Using biaxial strain in the (001) plane to steer NbPbO3 (cubic perovskite) toward a chosen volume per atom

We look for the biaxial strain in the (001) plane that brings the volume per atom of NbPbO3 (cubic perovskite) to 13.028 Å³, within 0.030 Å³, calculating each setting with PET-OMAD-S in UPET 0.3.1. The settings available for the runs are -3.6, -2.4, -1.2 and 0 %, and no others.

Run one is at 0 %. It gives 13.233 Å³.

Our value is too high, and stretching a crystal usually gives it more volume. The search therefore moves to -1.2 %, where we get 13.009 Å³.

The value lies within the tolerance of the target, so no further runs are needed.

The runs, interpolated, would give exactly 13.028 Å³ at about -1.10 %.